**Finding the pressure that gives Co2Sn3Pb (Fmm2) a chosen volume per atom**

At which pressure does the volume per atom of Co2Sn3Pb (Fmm2) reach 17.188 Å³, within 0.060 Å³? We answer this with PBEsol calculations in the unnamed plane-wave code. We can run the calculation only at 0, 2, 4, 6 and 8 GPa.

At 0 GPa, the starting point, the calculation yields 18.344 Å³. The value so far is too high. Since pressure lowers the volume per atom, the next run moves to 2 GPa, which gives 18.022 Å³. From a linear estimate through the last two points, the target lies at about 7.2 GPa. At 8 GPa, the closest available setting, the calculation gives 17.227 Å³. This meets the target 17.188 Å³ within the tolerance and ends the search after three runs.